## Finding the biaxial strain in the (0001) plane that gives LaCeO3 (P3m1) a set volume per atom

The aim is to find the biaxial strain in the (0001) plane that gives LaCeO3 (P3m1) a volume per atom of 16.14 Å³, to within 0.01 Å³. We run calculations with CHGNet 0.3.0 in the chgnet package to find it. Only the following settings are possible for the runs: 0, +0.8, +1.6 and +2.4 %.

We begin with a run at +1.6 %. It gives 16.18 Å³. The value so far is too high. We know that stretching a crystal usually gives it more volume. So the next run used 0 %. It gave 16.05 Å³.

Fitting a straight line to the last two runs, we expect the target at about +1.11 %. We run at +0.8 %, as close as we can get. The result is 16.12 Å³. The settings +0.8 % and +1.6 % are neighbours. The target of 16.14 Å³ lies between their results. Neither result is within the tolerance. The closest one is +0.8 %, with 16.12 Å³. A straight line between the two results reaches the target at about +1.07 %.

The next table shows every run in the order it was done.

<table>
<tr><th>strain (%)</th><th>volume per atom (Å³)</th></tr>
<tr><td>1.6</td><td>16.18</td></tr>
<tr><td>0</td><td>16.05</td></tr>
<tr><td>0.8</td><td>16.12</td></tr>
</table>